# Matching a target formation energy within crystals that contain barium

Using MACE-MPA-0 in MACE 0.3.16, we calculate the formation energy of 12 crystals that contain barium one by one until one reaches −1.2760 eV/atom within 0.0800 eV/atom. Previous calculations supply the volume per atom for each candidate, listed here.

| candidate | structure | volume per atom (Å³) |
|---|---|---|
| Ba8Bi2AsP | Amm2 | 41.507 |
| BaZrO3 | cubic perovskite | 15.423 |
| Ba3NaRu2O9 | P6_3/mmc | 15.069 |
| BaCa2Ru3O9 | P4/mmm | 12.582 |
| BaMgPCl | P4/nmm | 26.757 |
| BaZrNbPbO6 | P4_2/mmc | 14.657 |
| BaZr2PbO6 | P4mm | 15.285 |
| Ba3Ru2SnO9 | P-3m1 | 13.935 |
| Ba2TiSnO6 | Pmm2 | 13.996 |
| Ba2Cu2O3 | C2/m | 21.936 |
| BaSr2Ti3O9 | P-3m1 | 12.550 |
| Ba3CaAs2O | P4/mmm | 36.752 |

Earlier work on crystals that contain barium shows the formation energy mostly rising together with the volume per atom, so candidates with a larger volume per atom are expected to have a higher formation energy.

Our first calculation, on BaZrNbPbO6, returns −2.7226 eV/atom.

The value falls short, so we move to BaMgPCl, with a larger volume per atom of 26.757 Å³. It returns −1.3258 eV/atom.

The search ends with BaMgPCl, at −1.3258 eV/atom, after two runs.